Which pressure gives Co2SiO4 (spinel) the mean nearest-neighbour distance we want?

At which pressure does the mean nearest-neighbour distance of Co2SiO4 (spinel) reach 1.7686 Å, to within 0.0010 Å? Calculations with PET-OMat-S in UPET can answer that. The calculations can only be run at a fixed set of settings: 0, 4, 8 and 12 GPa.

Starting at 0 GPa, the calculation gives 1.7967 Å.
It is well established that pressure usually brings the atoms closer together. Given that the current value is too high, 8 GPa is the natural next choice, and it yields 1.7773 Å.
By a linear estimate from the last two runs, the target lies near 11.6 GPa. The run at 12 GPa, the nearest setting available, gives 1.7687 Å.
Close enough: the search is complete.